### Target maximum zone-centre phonon frequency without LO shift among crystals that contain magnesium

This page records a search among 11 crystals that contain magnesium for a maximum zone-centre phonon frequency without LO shift of 910.7 cm⁻¹, within 10.0 cm⁻¹. Each candidate is calculated in turn with PET-OMAD-S in UPET 0.3.1. From earlier calculations, the following values of mean nearest-neighbour distance are available for the candidates:

```
candidate     structure  mean nearest-neighbour distance (Å)
MgZn2Cu          P4/mmm                                 2.60
LiMgAgSn          F-43m                                 2.87
Mg3B5C             Amm2                                 1.95
CaMgZn4As4         P2/m                                 2.57
Mg2CdSbCl3       P4/mmm                                 2.72
MgBeSe2            P3m1                                 2.31
Mg2Cd2P2BrCl         C2                                 2.46
MgHg3O4           P-4m2                                 2.15
Ca2MgSe3          P-3m1                                 2.84
MgPbS2           I4/mcm                                 2.64
LiMgP              Pnma                                 2.56
```

Previous calculations on crystals that contain magnesium mostly show a lower maximum zone-centre phonon frequency without LO shift for those with a larger mean nearest-neighbour distance. The search was guided accordingly. For MgHg3O4, the first candidate, a maximum zone-centre phonon frequency without LO shift of 528.9 cm⁻¹ is calculated. The result is below the target. Mg3B5C, whose mean nearest-neighbour distance is smaller (1.95 Å), is calculated next, and 911.0 cm⁻¹ is obtained. The search is complete at this point. The crystal sought is this one, found after two runs.